Here's the question. At what biaxial strain in the (0001) plane does the volume per atom of CuSn (P6/mmm) reach 19.66 Å³, within 0.02 Å³? We answer it with SevenNet-0 calculations in SevenNet 0.13.0. We can't pick any setting we like. We can run at -1.2, 0, +1.2 and +2.4 %, and only there.

First run: 0 %. Result: 19.51 Å³. The last value was too low. We know stretching a crystal usually gives it more volume. That tells us the side to search. +2.4 % is next, and it gives 19.80 Å³.

Draw a straight line through the last two runs. It hits the target at about +1.2 %. The nearest setting we can use is +1.2 %. There we get 19.66 Å³. That is within the tolerance. We stop here.

To sum up, here are all the runs in the order we made them.

```
strain (%)  volume per atom (Å³)
0                          19.51
2.4                        19.80
1.2                        19.66
```